## Exercise: screening crystals that contain copper by formation energy

We look for a crystal with a formation energy of -0.864 eV/atom, give or take 0.030 eV/atom, among 9 crystals that contain copper. The calculations use r2SCAN+D3(BJ) in GPAW and are done for one candidate at a time. For each candidate, the mean atomic mass is known in advance. It is listed here.

| candidate | structure | mean atomic mass (u) |
|---|---|---|
| GaCuBr4 | P2/m | 75.48 |
| InCuCl4 | C2/m | 53.36 |
| CuSnO2 | P4mm | 53.56 |
| CuTe | Pmmn | 95.57 |
| CuCl2 | CdI2 type | 44.82 |
| CuGeH12N2O6 | P-1 | 12.38 |
| CuBiTeCl2 | Cmcm | 94.21 |
| CuSe | rock salt | 71.26 |
| CuBiSCl2 | Cmcm | 75.10 |

Among crystals that contain copper, a higher mean atomic mass mostly goes with a higher formation energy, according to earlier results. This helps us choose the next candidate.

For the first candidate, CuTe, we obtain a formation energy of -0.061 eV/atom. We are above the target, so we move to InCuCl4, with a lower mean atomic mass of 53.36 u. Its result is -1.101 eV/atom. A straight line through the last two results puts the target at a mean atomic mass of about 62.98 u. Of the remaining crystals, CuSe comes nearest (71.26 u), and it gives -0.121 eV/atom. From a straight line through the last two results we estimate a mean atomic mass of 57.69 u. The nearest candidate left is CuSnO2, with 53.56 u, giving -0.873 eV/atom. That matches the target of -0.864 eV/atom, and the search is complete.